# Tuning the band gap of Si3GeO8 (Pmmm) by strain along [001] under uniaxial stress

At which strain along [001] under uniaxial stress does the band gap of Si3GeO8 (Pmmm) come to 3.94 eV, within 0.01 eV? We answer this with calculations using PBEsol in VASP. The settings available for the runs were -1.5, -1, -0.5 and 0 %, and no others.

Our first run is at 0 %, and it comes out at 3.89 eV.
With the first run at an extreme setting and its value too low, every remaining setting lies on one side of it. Of these, we take -0.5 % next, and it gives 3.94 eV.
With this result inside the tolerance, we can stop the search.